# Screening bromine-doped crystals for a target change in volume per atom

Target: a change in volume per atom of 3.93 %, within 0.20 %, among 11 bromine-doped crystals. Calculations run one candidate at a time, with PBEsol in the unnamed plane-wave code. Each candidate and its distance to the site's neighbours, computed earlier:

```json
[
  {"candidate": "Zn5CdTe3Se3", "crystal structure": "P3m1", "defect": "Br-doped, cell of 36 atoms", "mean distance to neighbours (Å)": 2.726},
  {"candidate": "Cu3AsSe4", "crystal structure": "I-42m", "defect": "Br-doped, cell of 32 atoms", "mean distance to neighbours (Å)": 2.607},
  {"candidate": "HfO2", "crystal structure": "P2_1/c", "defect": "Br-doped, cell of 24 atoms", "mean distance to neighbours (Å)": 2.539},
  {"candidate": "C", "crystal structure": "diamond", "defect": "Br-doped, cell of 54 atoms", "mean distance to neighbours (Å)": 1.943},
  {"candidate": "GeS2", "crystal structure": "Fdd2", "defect": "Br-doped, cell of 36 atoms", "mean distance to neighbours (Å)": 2.702},
  {"candidate": "BaSi2", "crystal structure": "Pnma", "defect": "Br-doped, cell of 24 atoms", "mean distance to neighbours (Å)": 3.174},
  {"candidate": "AlGaCu2S4", "crystal structure": "I-42m", "defect": "Br-doped, cell of 32 atoms", "mean distance to neighbours (Å)": 2.653},
  {"candidate": "Ag2GeS3", "crystal structure": "Cmc2_1", "defect": "Br-doped, cell of 48 atoms", "mean distance to neighbours (Å)": 2.532},
  {"candidate": "Zn2TeSe", "crystal structure": "P3m1", "defect": "Br-doped, cell of 36 atoms", "mean distance to neighbours (Å)": 2.700},
  {"candidate": "SnO2", "crystal structure": "Pbcn", "defect": "Br-doped, cell of 24 atoms", "mean distance to neighbours (Å)": 2.527},
  {"candidate": "La2O3", "crystal structure": "P-3m1", "defect": "Br-doped, cell of 45 atoms", "mean distance to neighbours (Å)": 2.811}
]
```

In bromine-doped crystals, distance to the site's neighbours is a useful guide, since earlier results mostly pair a larger distance to the site's neighbours with a smaller change in volume per atom. The search begins with Br-doped C, whose change in volume per atom is 5.03 %. Since the value is too high, Br-doped SnO2 is tried next for its larger distance to the site's neighbours of 2.527 Å. It gives 8.23 %. The result for Br-doped SnO2 moved away from the target, against the rule of thumb, so the distance to the site's neighbours is not all that counts. The search goes on. Since the value is too high, Br-doped La2O3 is tried next for its larger distance to the site's neighbours of 2.811 Å. It gives 3.83 %. The search ends here, with this crystal as the answer.